We run VASP with RPBE on ScN (rock salt) and change the share of Sc replaced by Al until the lattice parameter a lands on 4.36 Å, within 0.02 Å. We can only run calculations at 0, 25, 50, 75 and 100 %, so those are the settings we have to work with.

Running first at 0 %, we get 4.55 Å.

Starting at an end of the range, we get a value that is too high. That leaves one direction to search in. 50 % comes next and gives 4.37 Å. Close enough: the result sits within the tolerance, so the search ends here.